Finding the wanted band gap among crystals that contain cadmium

Among 13 crystals that contain cadmium, I look for one with a band gap of 0.85 eV, within 0.06 eV, calculating one candidate at a time with LDA in FLEUR. I relaxed the crystal structures beforehand with PBEsol, a different method from the one behind these values.

Each candidate's mean atomic mass, already known beforehand, is in the table below.

```
candidate,structure,mean atomic mass (u)
ScCd,CsCl type,78.7
CdSe2,Pa-3,90.1
BeCd3Se2S2,P3m1,71.0
ZnCdSe2,P3m1,83.9
Al2CdS4,I-4,42.1
CdSiBi2,P3m1,139.6
CdGeO3,R-3,46.6
Y2CdHg,P4/mmm,122.7
Cd3Pt3Ge2,Pmm2,133.5
CdAu,R-3m,154.7
ZnCdSeS,R3m,72.2
ScVCd,I4mm,69.4
CdPbTe2,P-4m2,143.7
```

Earlier results for crystals that contain cadmium show that those with a higher mean atomic mass mostly have a smaller band gap, and I use that to guide the choice.

CdAu goes first, at 0.00 eV.

The value is too low. Next is Y2CdHg, with a lower mean atomic mass of 122.7 u, and it gives 0.00 eV.

Since the result lies below the target, I pick ScCd, whose mean atomic mass is lower at 78.7 u. It gives 0.00 eV.

That is too low, so I take a crystal with a lower mean atomic mass next: CdGeO3, whose mean atomic mass is 46.6 u. It gives 1.53 eV.

From the last two results, a straight line gives about 60.9 u for the mean atomic mass. I take ScVCd (69.4 u), the nearest candidate left, and get 0.00 eV.

After five runs, the search ends without a match. The results so far and the rule behind the search point to a crystal with a mean atomic mass between 46.6 u and 69.4 u, but none of the untried candidates lies in that range. The closest value comes from CdGeO3, at 1.53 eV.